Calculations with r2SCANh in VASP determine the band gap of 14 crystals that contain arsenic, one at a time, until one comes to 7.0 eV, within 0.2 eV. Structures used here come from an earlier relaxation with PBEsol.

The mean atomic mass is already known for each candidate:

```
candidate    structure  mean atomic mass (u)
LaGdAs2O8        I-4m2                 47.83
SbAs3               Pm                 86.63
GaInAsP           P3m1                 72.61
GaIn4Sb3As2       Imm2                104.41
CaZn2As2         P-3m1                 64.14
InAs          wurtzite                 94.87
Al2In2Sb3As       Cmm2                 90.48
Ca3BiAs          Pm-3m                 80.83
NaAsF6           Fm-3m                 26.49
Al2GaSb2As        P3m1                 73.69
Al2GaAsP2         P3m1                 43.43
AlGa2SbAs2        Imm2                 73.01
Al4Sb3As         P-43m                 68.52
Ga3AlAs4            Cm                 66.98
```

Earlier results for crystals that contain arsenic show that those with a higher mean atomic mass mostly have a smaller band gap. This trend guided the choice of candidates.

Ca3BiAs comes first and gives a band gap of 0.8 eV.

Too low, so the search moves to a lower mean atomic mass. NaAsF6, with 26.49 u, gives 7.0 eV.

This is the crystal sought. The search took two runs.